At which strain along [010] under uniaxial stress does the density of Ti8CN3 (P2/m) come to 4.86 g/cm³, within 0.01 g/cm³? Calculations with PBEsol, carried out in VASP 6.6.1, are used to answer this. Runs are possible at 0, +1.5, +3 and +4.5 %, and at no intermediate or other setting.

Starting at 0 %, the calculation gives 4.94 g/cm³. The result so far is too high, and since stretching a crystal usually lowers its density, the setting +1.5 % is the appropriate next step. It gives 4.90 g/cm³. A straight line through the last two runs reaches the target at about +3.0 %. The nearest available setting is +3 %, which gives 4.86 g/cm³. The result agrees with the target of 4.86 g/cm³ within the tolerance, so the search is complete after three runs.